Finding the pressure that gives Na2YAuCl6 (Fm-3m) a chosen density

This section describes a search: at which pressure does the density of Na2YAuCl6 (Fm-3m) come to 3.176 g/cm³, within 0.020 g/cm³? The calculations were done with PBE, using ABINIT. We can run the calculation at 0, 2, 4 and 6 GPa, and at no other setting.

A first run at 6 GPa yields 3.466 g/cm³. The result so far is too high, and pressure raises the density. On that basis the search continues with 2 GPa, which returns 3.180 g/cm³. This meets the target of 3.176 g/cm³ within the tolerance, so no further runs are needed.